The question was at which strain along [010] under uniaxial stress the band gap of SnSeS (Cc) would come to 1.922 eV, with a tolerance of 0.004 eV. Calculations with r2SCAN in VASP were used to answer it. Runs could be carried out only at -1.6, -0.8, 0, +0.8 and +1.6 %.

A first run was made at 0 %. It gave 1.939 eV. The value was above the target. Since a single run gave no direction, we tried +0.8 % next, which gave 1.960 eV. Drawing a straight line through the last two results gave about -0.65 % for the target. The run at -0.8 %, the nearest possible setting, gave 1.920 eV. This was within the tolerance, and the search ended there.